Which of 10 films that contain tungsten has a density of states near the Fermi level of 0.560 states/eV per atom, within 0.020 states/eV per atom? This was determined by calculating the density of states near the Fermi level of one candidate at a time in the unnamed plane-wave code with PBEsol.

Values of mean nearest-neighbour distance known from earlier calculations are listed below for each candidate:

```
candidate        crystal structure    film  mean nearest-neighbour distance (Å)
VW3Si6Ge2(100)                C2/m   7.9 Å                                 2.53
CrW2MoN4(010)                   Cm   5.7 Å                                 2.01
WB3(10-10)                    R-3m   6.0 Å                                 1.80
NbW(010)                      Cmmm  11.3 Å                                 2.73
W2MoSi4Ge2(100)               Fmm2   6.9 Å                                 2.55
PdPtW(100)                    Imm2   4.1 Å                                 2.60
WSiC2(11-20)                   R3m   9.3 Å                                 1.89
WGe2(100)                   I4/mmm  14.9 Å                                 2.65
WMoN2(100)                    Pmm2  12.8 Å                                 2.13
WSiO4(100)                    Cmmm  12.7 Å                                 1.82
```

Earlier results for films that contain tungsten indicate that those with a larger mean nearest-neighbour distance mostly have a higher density of states near the Fermi level, and the choice was guided by this.

1. CrW2MoN4(010) was calculated first and gives 0.494 states/eV per atom.
2. As the result is below the target, WMoN2(100) was chosen next for its larger mean nearest-neighbour distance (2.13 Å). This gives 0.553 states/eV per atom.

The search therefore stops here, since this is the crystal that was sought.